To find out at which biaxial strain in the (100) plane the in-plane stress of ScAlN2 (P4/mmm) equals 9.7 GPa to within 1.0 GPa, a series of PBEsol calculations was run in VASP 6.6.1. Only the settings -2.4, -1.2, +1.2 and +2.4 % were available for the runs.

I started with a run at -2.4 %, which gives -14.0 GPa.

Physics gives a clear hint here: more stretching needs more tensile stress. With the value too low, the next setting to try was +1.2 %, and it produced 6.2 GPa.

Because the last step was in the right direction but too small, +2.4 % was tried next, further along, and it gives 11.9 GPa.

Neither +1.2 % nor +2.4 % meets the tolerance, although the target of 9.7 GPa lies between their results and the two settings are neighbours. The closest result is 11.9 GPa, from +2.4 %. Drawing a straight line between both results gives about +1.9 % for the target.